## Debye temperature as the selection criterion among crystals of three elements

The aim was to find which of 12 crystals of three elements had a Debye temperature of 387 K, within 10 K. The Debye temperature was calculated for one candidate at a time with PET-OMat-S in UPET. The table below gives the known mean atomic mass of every candidate.

\begin{tabular}{lr}
\hline
candidate & mean atomic mass (u) \\
\hline
Si5Ge5C2 (P3m1) & 43.97 \\
Ti3AlCu2 (P4/mmm) & 49.61 \\
MgMn3C (Pm-3m) & 40.23 \\
ZrPtGe2 (Pmc2\_1) & 107.89 \\
Co2NiRu3 (P-3m1) & 79.96 \\
AlCuIr2 (P3m1) & 118.74 \\
TiIn3C3 (P6\_3/mmc) & 61.19 \\
TiSiO4 (I-4m2) & 23.32 \\
CdAg2Au (P3m1) & 131.28 \\
Ta3Si4Ge2 (C2) & 88.94 \\
Ti2TaCo3 (Cm) & 75.58 \\
NaHgBr2 (R-3m) & 95.85 \\
\hline
\end{tabular}

Among crystals of three elements, a higher mean atomic mass had mostly gone with a lower Debye temperature in earlier results. The search used this as a guide, within crystals of three elements only.

The first candidate was TiSiO4, with a calculated Debye temperature of 743 K. The result lay above the target. The next candidate, NaHgBr2, had a higher mean atomic mass (95.85 u) and gave 127 K. A straight line through the last two results put the target at a mean atomic mass of about 65.24 u. Of the remaining candidates, TiIn3C3 came nearest (61.19 u) and gave 285 K. A straight line through the two latest results set the target near a mean atomic mass of 38.81 u, so MgMn3C, at 40.23 u, was calculated next. It gave 503 K. Linear estimate of the mean atomic mass at the target: about 51.38 u. Nearest remaining candidate: Ti3AlCu2 (49.61 u). Result: 380 K. With this result inside the tolerance, the crystal was identified and no further candidates were examined. The search used five runs.